**Which pressure brings GeSb2Te2Se2 (Imm2) to the desired lattice parameter a**

At which pressure does the lattice parameter a of GeSb2Te2Se2 (Imm2) reach 5.7660 Å, within 0.0030 Å? To answer this I ran calculations with r2SCAN in the unnamed code. As it stands, we can compute results at 0, 0.5, 1 and 2 GPa and at no other settings.

The first run, at 0 GPa, gave 5.7985 Å. With the result too high, I relied on the fact that pressure usually shortens the lattice parameters. That points towards 0.5 GPa, which gave 5.7800 Å.

On a straight line through the two latest runs, the target falls at about 0.88 GPa. The run at 1 GPa, the closest available, gave 5.7641 Å. With this result the target is met within the tolerance, after three runs.